### Which of the crystals of the CsCl type has the wanted mean nearest-neighbour distance

We search 14 crystals of the CsCl type for a mean nearest-neighbour distance of 3.067 Å, within 0.030 Å, calculating one candidate at a time with optB86b-vdW in VASP.

The table below gives the known mean atomic mass of every candidate.

| candidate | mean atomic mass (u) |
|---|---|
| MgPd | 65.36 |
| BePd | 57.72 |
| YZn | 77.14 |
| FeCo | 57.39 |
| CsBr | 106.41 |
| FePd | 81.13 |
| YRh | 95.91 |
| MnZn | 60.16 |
| TiRu | 74.47 |
| LiAg | 57.41 |
| CaPd | 73.25 |
| MnMo | 75.44 |
| NiSi | 43.39 |
| MgAg | 66.09 |

Previous work on crystals of the CsCl type shows that their mean atomic masses and mean nearest-neighbour distances mostly increase together, which guides the selection.

The first candidate is MgAg, with a mean nearest-neighbour distance of 2.857 Å.

The last value is too low. A higher mean atomic mass points to YZn, at 77.14 u, which gives 3.069 Å.

This crystal is therefore the one sought, and the search ends after two runs.